# Finding the pressure that gives H2C4SN (P2_1/c) a target volume per atom

The volume per atom of H2C4SN (P2_1/c) should come to 9.94 Å³, within 0.10 Å³. I search over the pressure, with rVV10 in the unnamed plane-wave code. Only 0, 2, 4 and 6 GPa can be computed, so I stay with those.

First run, at 0 GPa: 11.49 Å³. Current result: too high. Because pressure lowers the volume per atom, the next setting is 4 GPa. It gives 9.88 Å³. That meets the target of 9.94 Å³, and I end the search. Between the runs, the exact target of 9.94 Å³ would lie at about 3.85 GPa.